The question is at which strain along [100] under uniaxial stress the mean nearest-neighbour distance of W3MoTe4Se4 (Pm) reaches 2.5927 Å, within 0.0010 Å. We answer it with rev-vdW-DF2 calculations in VASP 6.6.1. For this question, the choice is limited to -2.4, -1.2, 0, +1.2 and +2.4 %, since those are the only settings at which runs are possible.

The first run, at 0 %, gives 2.6067 Å.
The current value is too high, and stretching a crystal usually moves its atoms apart. This points to -1.2 % as the next setting. The run gives 2.6004 Å.
Fitting a straight line to the last two runs gives about -2.7 %. The nearest available setting, -2.4 %, yields 2.5930 Å.
That result is close enough to the target, and the search ends.

Below is the complete list of runs, kept in the order in which they were done.

| strain (%) | mean nearest-neighbour distance (Å) |
|---|---|
| 0 | 2.6067 |
| -1.2 | 2.6004 |
| -2.4 | 2.5930 |